Which of 12 crystals of space group P1 has a formation energy of -3.0566 eV/atom, to within 0.1000 eV/atom? To answer this, candidates are calculated one after another with SevenNet-l3i5, using SevenNet. Earlier calculations give the following values of the volume per atom for the candidates.

| candidate | volume per atom (Å³) |
|---|---|
| La2YScBe4O10 | 11.050 |
| Zr7HfO16 | 12.178 |
| Si3GeN4O2 | 12.607 |
| CsRbLu2Se4 | 30.994 |
| Al3GaPb2O8 | 14.995 |
| Sc2TaNbO8 | 11.363 |
| Al3Ga5Te2Se2S4 | 27.072 |
| AlGa3TeSeS2 | 26.918 |
| AlGaIn4As4P2 | 26.530 |
| Mg4SiGe2SnO12 | 11.430 |
| Ni4SbAsP2S4 | 15.279 |
| TaSbO5 | 14.114 |

For crystals of space group P1, a larger volume per atom has mostly been accompanied by a higher formation energy in earlier results. This relation is used to direct the search. The search started from Al3Ga5Te2Se2S4, for which the calculated formation energy is -0.5499 eV/atom. The result lies above the target. Accordingly, La2YScBe4O10 was selected, whose volume per atom of 11.050 Å³ is smaller. Its calculation yielded -3.0800 eV/atom. This identifies the crystal sought, and no further candidates need to be examined.